We look for the number of layers that gives HfS2 (CdI2 type) a minimum direct gap of 1.94 eV, within 0.01 eV. Each run is an optB88-vdW calculation in Quantum ESPRESSO. Before these calculations, the structures had been relaxed with PBE+D3(BJ). Runs were possible at a fixed set of settings only. These were 1, 2, 3 and 4 layers.

We start at 1 layer. The result is 2.09 eV.

A value that is too high at an end of the range leaves just one direction to go. So the search moves to 2 layers. This run gives 2.03 eV.

We keep going the same way, to 3 layers. That gives 1.94 eV.

That meets the target of 1.94 eV, so the search is over.